At what biaxial strain in the (0001) plane does the volume per atom of LiOsO3 (R-3c) reach 10.217 Å³, within 0.010 Å³? Calculations with LAK in VASP 6.6.1 are used to answer this. Calculations are available only at -1.5, -0.75, 0, +0.75 and +1.5 %.

The first run, at 0 %, gives 10.085 Å³. It is known that stretching a crystal usually gives it more volume. With the value so far too low, the search moves to +0.75 %, which yields 10.150 Å³.

A linear estimate from the last two runs places the target near +1.52 %. The closest setting that can be run is +1.5 %, and it gives 10.216 Å³. With this result inside the tolerance, the search is complete after three runs.